I search for the pressure at which the volume per atom of Ga2In3BN6 (P3m1) comes to 12.376 Å³, accepting a deviation of 0.030 Å³. Each run is a PBE calculation in VASP. For the calculations, I am limited to 0, 2.5, 5 and 7.5 GPa.

A first run at 0 GPa yields 12.969 Å³. 5 GPa is the next setting I try, because the value is too high and pressure lowers the volume per atom. It yields 12.552 Å³.

A linear estimate from the last two runs puts the target at about 7.1 GPa. I use the nearest setting, 7.5 GPa, and obtain 12.367 Å³. The result lies within the tolerance, and I end the search.